**Finding which of the crystals that contain cadmium reach a wanted band gap**

Among 15 crystals that contain cadmium, a crystal with a band gap of 2.2 eV is sought, with a tolerance of 0.1 eV. Each candidate is calculated in turn, using PBE in Quantum ESPRESSO. Each crystal structure had first been relaxed using PBEsol. The table below gives the known mean atomic mass for every candidate.

| candidate | mean atomic mass (u) |
|---|---|
| CdHg (WC type) | 156 |
| MnCdSn2P2N2 (P3m1) | 62 |
| MgZn4CdO6 (C2) | 41 |
| ZrCdAu6Se6 (R3) | 133 |
| Cd8Se5S3 (P2/m) | 87 |
| Cd2HgSeS2 (Imm2) | 95 |
| CdSeO3 (Pnma) | 48 |
| Li2CdSiO4 (Pmm2) | 27 |
| V2CdO6 (C2/m) | 34 |
| Mg2Cd4SeS5 (P3m1) | 61 |
| Cd3TeO6 (P2_1/c) | 56 |
| CaCdC2O6 (R-3) | 27 |
| MgCd2O3 (P3m1) | 50 |
| Cd2Sb2O7 (Fd-3m) | 53 |
| SrCd4 (I4/mmm) | 107 |

The choice of candidates rests on earlier results for crystals that contain cadmium. In these, the band gap is mostly smaller where the mean atomic mass is higher. The first candidate is CaCdC2O6. Its band gap comes out as 3.7 eV. Since the result is too high, Cd8Se5S3 is chosen next for its higher mean atomic mass of 87 u. It yields 0.0 eV. A straight line through the last two points indicates a mean atomic mass of about 51 u, and MgCd2O3, whose mean atomic mass of 50 u is the nearest among the rest, returns 0.3 eV. Being below the target, this calls for a candidate with a lower mean atomic mass. V2CdO6, at 34 u, gives 2.2 eV. This crystal is therefore the one that was sought.